Selecting a crystal by minimum direct gap from crystals of two elements

Among 13 crystals of two elements, we look for one whose minimum direct gap equals 1.8 eV, within 0.2 eV, calculating one candidate after another with r2SCAN-L in VASP 6.6.1. Before these calculations, we relax all crystal structures with HSE06+D3. Below, each candidate appears with its known mean atomic mass.

```
candidate	structure	mean atomic mass (u)
CO2	P4_2/mnm	14.67
Se2C	P4_2/mnm	56.65
HgO	C2/c	108.29
CO2	Pbcn	14.67
CS2	Cmce	25.38
CS2	P4_2/mnm	25.38
CO2	Pa-3	14.67
Te2C	P4_2/mnm	89.07
HgO	Pnma	108.29
AsCl3	R-3	45.32
CO2	Pnma	14.67
SiS2	CdI2 type	30.74
CF4	C2/c	17.60
```

Among crystals of two elements, a higher mean atomic mass mostly goes with a smaller minimum direct gap, according to earlier results. The search uses this to choose among the candidates. A calculation on CS2 (Cmce) opens the search and returns 3.4 eV. Too high, so we turn to Se2C, whose mean atomic mass of 56.65 u is higher. It gives 2.6 eV. From a straight line through the two latest points, the target lies at a mean atomic mass of about 87.92 u. Among the rest, Te2C with 89.07 u is closest. It returns 1.8 eV. This meets the target of 1.8 eV, and the search stops after three runs.